The following runs, performed with Stillinger-Weber in LAMMPS 22 Jul 2025, seek the biaxial strain in the (010) plane that brings the mean nearest-neighbour distance of Zn3SeS2 (Imm2) to 2.354 Å, with a tolerance of 0.002 Å. Calculations are available only at the following settings: -3, -2, -1 and 0 %.

The initial setting is 0 %, and the corresponding result is 2.375 Å. So far the result is too high. It is known that stretching a crystal usually moves its atoms apart. The search therefore moves to -1 %, which yields 2.364 Å. A linear estimate based on the last two results places the target near -1.9 %. The closest setting that can be used is -2 %, and it yields 2.353 Å. At -2 % the result, 2.353 Å, lies within the tolerance of the target, and the search ends after three runs.